Which of the crystals that contain indium has the minimum optical phonon frequency we need

The question was which of 14 crystals that contain indium has a minimum optical phonon frequency of 94 cm⁻¹, to within 4 cm⁻¹. I calculated the minimum optical phonon frequency for one candidate at a time with r2SCAN+D3(BJ)-ATM in the unnamed plane-wave code.

Earlier calculations already give us the mean nearest-neighbour distance for every candidate, listed here:

```
candidate           mean nearest-neighbour distance (Å)
GaInS2 (R3m)                                      2.430
Sc3InN4 (Pmm2)                                    2.134
Al2InP2N (P3m1)                                   2.247
InTe (P6_3/mmc)                                   2.815
InS (P6_3/mmc)                                    2.522
InS (P6_3mc)                                      2.522
CaInAsO (P6_3mc)                                  2.286
InAs (wurtzite)                                   2.633
Ga3InTe2Se2 (P3m1)                                2.560
YV2InO8 (I-4)                                     1.818
Al2Ga3InN6 (P-4m2)                                1.937
ScIn5N6 (P31m)                                    2.131
Ga3InN4 (Pm)                                      1.959
In4SbP3 (P-43m)                                   2.600
```

Among crystals that contain indium, a larger mean nearest-neighbour distance usually goes with a lower minimum optical phonon frequency, at least in earlier results. That steered which candidates I picked.

CaInAsO was calculated first and gave a minimum optical phonon frequency of 51 cm⁻¹.

Since the result is below the target, I picked Al2Ga3InN6, whose mean nearest-neighbour distance is smaller, at 1.937 Å. It came out at 94 cm⁻¹.

So the answer is Al2Ga3InN6, at 94 cm⁻¹, found in two runs.